Our aim is a density of 3.514 g/cm³ for BN (zinc blende), within 0.090 g/cm³. The setting to vary is the share of N replaced by As, and each run is a PBEsol0 calculation in VASP 6.6.1. Runs can be done at 0, 25, 50, 75 and 100 %, but not at any setting in between or beyond.

A first calculation at 100 % yields 5.330 g/cm³. The first run used the setting at one end of the range, and its value came out too high. That leaves only settings on one side, so the next run uses 50 %. It gives 4.943 g/cm³. We are getting closer but are not there yet. A run further on, at 0 %, gives 3.573 g/cm³. This result is close enough, so no further runs are needed.